# Finding the share of S replaced by Se that gives PbS (rock salt) a target longitudinal speed of sound

The task is to find the share of S replaced by Se that gives PbS (rock salt) a longitudinal speed of sound of 3.30 km/s, to within 0.02 km/s. The runs use PBE in VASP 6.6.1. Calculations are available only at the following settings: 0, 25, 50, 75 and 100 %.

At 100 %, the result is 3.22 km/s.

Starting at an extreme setting gave a value below the target. The remaining candidates therefore all lie on one side, and 50 % is tried next. The result is 3.37 km/s.

A straight line through the last two runs reaches the target at about 73 %. The nearest available setting is 75 %, which gives 3.30 km/s.

The result is close enough to the target of 3.30 km/s, and the search stops here.